Biaxial strain in the (110) plane as a control on the band gap of Al2Ga3InP6 (P-4m2)

Calculations with PBEsol in VASP are used to determine the biaxial strain in the (110) plane at which Al2Ga3InP6 (P-4m2) has a band gap of 1.004 eV, to within 0.010 eV. No settings other than -3, -2, -1 and 0 % were considered in the runs.

A first calculation at 0 % gives a value of 1.290 eV. With the extreme setting already giving too high a value, the search can only proceed in one direction. The next run therefore uses -1 %, and the value it gives is 1.200 eV.

From a linear estimate based on the last two runs, the target should lie near -3.2 %. A run at the nearest available setting, -3 %, gives 1.010 eV. This meets the target of 1.004 eV within the tolerance, which concludes the search after three runs.